The task here is to pick out, from 8 crystals of three elements, one with a mean nearest-neighbour distance of 2.36 Å to within 0.02 Å. The mean nearest-neighbour distance is calculated one crystal after another, using PET-MAD-S 1.6 in UPET.

Each candidate's mean atomic mass is already available. The list:

| candidate | mean atomic mass (u) |
|---|---|
| Zr4CoAu (I422) | 103.47 |
| Mg3Al2S6 (Pnnm) | 29.02 |
| NaNbO3 (Cmcm) | 32.78 |
| Ti2SN2 (Cmc2_1) | 31.16 |
| In2TeS2 (I4_1md) | 84.27 |
| Al2PN (Cm) | 24.74 |
| CuInS2 (P-4m2) | 60.62 |
| LiNbS3 (R3c) | 39.21 |

Past results on crystals of three elements point one way. A higher mean atomic mass usually comes with a larger mean nearest-neighbour distance, and that helps decide what to try.

Starting with In2TeS2, the calculated mean nearest-neighbour distance is 2.53 Å.

That's too high, so next is a crystal with a lower mean atomic mass: CuInS2, at 60.62 u. It gives 2.36 Å.

That is the one. Finished after two runs.